**Setting the band gap of ZrS2 (P2_1/c) by varying the biaxial strain in the (010) plane**

Using VASP 6.6.1 with PBEsol, runs at several settings were made to find the biaxial strain in the (010) plane at which the band gap of ZrS2 (P2_1/c) is 0.418 eV, within 0.010 eV. Only the settings -1.6, -0.8, 0, +0.8 and +1.6 % were available for the runs.

At 0 %, the first calculation gives 0.473 eV.

The result is above the target, but with only one run it is not clear in which direction to change the setting, so I ran a second calculation at −1.6 %, giving 0.376 eV.

According to a straight line through the last two points, the target lies at about −0.91 %. The nearest setting that can be used is −0.8 %, which gives 0.415 eV.

This is close enough to the target of 0.418 eV, so the search ended after three runs.

Every run described in this section appears in the table below, ordered from first to last.

| strain (%) | band gap (eV) |
|---|---|
| 0 | 0.473 |
| −1.6 | 0.376 |
| −0.8 | 0.415 |